# Searching among films with (100) faces for a chosen ionisation energy

Which of 11 films with (100) faces has an ionisation energy of 4.595 eV, within 0.100 eV? To answer this, PBEsol calculations are run in VASP on one candidate after another. The geometries were taken from an earlier relaxation with r2SCAN. Earlier calculations provide the band gap of each candidate, and the table below summarises them.

```
candidate       crystal structure    film  band gap (eV)
HfSnO4(100)                  Cmmm  13.4 Å          1.487
Al2B3As5(100)                  C2  16.5 Å          0.919
Cs2PdI6(100)               I4/mmm  18.5 Å          0.540
Pb7SeS6(100)                 C2/m   8.6 Å          0.635
Sr2MgWO6(100)                I4/m  11.0 Å          1.836
Al2GaInN4(100)                I-4  11.3 Å          0.456
Ca4P2O(100)                I4/mmm  11.3 Å          0.203
BaZrO3(100)                I4/mcm  11.9 Å          3.515
CsCSN(100)                   Pnma  12.3 Å          4.189
Cd3Se2S(100)                I-4m2   8.6 Å          1.383
HfGeO4(100)                  Cmmm   6.5 Å          1.761
```

The choice was guided by a trend seen in earlier results for films with (100) faces, namely that a larger band gap mostly comes with a higher ionisation energy.

1. The search begins with Sr2MgWO6(100), for which the calculation gives 5.443 eV.
2. Since the result lies above the target, the next candidate should have a smaller band gap. This is Al2B3As5(100), with 0.919 eV, and its calculation gives 4.628 eV.

Since this lies within the tolerance, the crystal in question is the one sought, and the search stops after two runs.